Which of 8 crystals that contain aluminium has a band gap of 0.58 eV, within 0.02 eV? Band gap is calculated for one candidate at a time with PBE+D2 in Quantum ESPRESSO. Before the property calculations, each structure was relaxed with PBE.

Each candidate is listed with its known mean atomic mass.

| candidate | structure | mean atomic mass (u) |
|---|---|---|
| Sc2Al3GaN6 | C2/m | 27 |
| AlGa5In2As6N2 | Cm | 68 |
| Al4Sb3As | P3m1 | 69 |
| Al2NiAg | R3m | 55 |
| Sc5Al3N8 | P2/m | 26 |
| TiAlCo2 | P4/mmm | 48 |
| AlGaFe2F10 | C2/m | 28 |
| Al2GaIn4Sb7 | R3m | 103 |

Among crystals that contain aluminium, a higher mean atomic mass has mostly gone with a smaller band gap in earlier results, and the search uses this. Candidate 1: Sc2Al3GaN6, result 1.75 eV. Above target. A candidate with a higher mean atomic mass is taken: Al4Sb3As, mean atomic mass = 69 u, giving 0.24 eV. A straight line through the last two results puts the target at a mean atomic mass of about 60 u. Of the candidates left, Al2NiAg comes nearest, at 55 u, and it gives 0.00 eV. The result for Al2NiAg moved away from the target, contrary to the rule of thumb. Mean atomic mass is therefore not the only factor. Since the value is below the target, AlGaFe2F10 is chosen for its lower mean atomic mass (28 u). Result: 0.57 eV. The result matches 0.58 eV, so this crystal is the one sought. The search ends after four runs.